Which of 11 sheets that contain sulfur has an interlayer binding energy of 0.146 J/m², within 0.004 J/m²? The interlayer binding energy is calculated for one candidate at a time with LDA in GPAW. Earlier calculations provide the layer spacing for all candidates, shown in the table.

| candidate | form | layer spacing (Å) |
|---|---|---|
| SnS2 | turned 180°, S over Sn | 5.7122 |
| NbS2 | turned 180°, S over a hollow | 5.7114 |
| HfTeS | turned 180°, Te over Hf | 6.3229 |
| HfSeS | parallel, S over S | 5.8433 |
| WTeS | turned 180°, S over a hollow | 6.6441 |
| GeSeS | parallel, S over Se | 6.5380 |
| TaS2 | turned 180°, S over Ta | 5.9833 |
| WS2 | parallel, S over a hollow | 6.0590 |
| WSeS | parallel, S over a hollow | 6.2674 |
| ZrS2 | parallel, S over a deeper S | 5.6484 |
| Ga2SeS | parallel, S over Ga | 7.7152 |

Among sheets that contain sulfur, a larger layer spacing has mostly gone with a lower interlayer binding energy in earlier results, and the search uses this as a guide. Starting with WTeS, the interlayer binding energy comes out at 0.165 J/m². That is too high, so a crystal with a larger layer spacing comes next: Ga2SeS, whose layer spacing is 7.7152 Å. It gives 0.144 J/m². This is the crystal the search was looking for, found after two runs.